## Finding the share of S replaced by Te that gives Ga2SeS (single layer) a target mean nearest-neighbour distance

At what share of S replaced by Te does Ga2SeS (single layer) reach a mean nearest-neighbour distance of 2.45 Å, to within 0.01 Å? Calculations with PBEsol in GPAW can settle this. Only the following settings are available for the runs: 0, 33.3, 66.7 and 100 %.

The first run, at 100 %, gives 2.50 Å. Too high on the first try, and that try was already at one end of the range. So the remaining candidates all lie on one side, and the next run uses 33.3 %, giving 2.43 Å.

Fitting a straight line to the last two runs suggests 52 %. The closest setting on offer is 66.7 %, and the result is 2.45 Å. The result is within the tolerance around the target, which ends the search after three runs.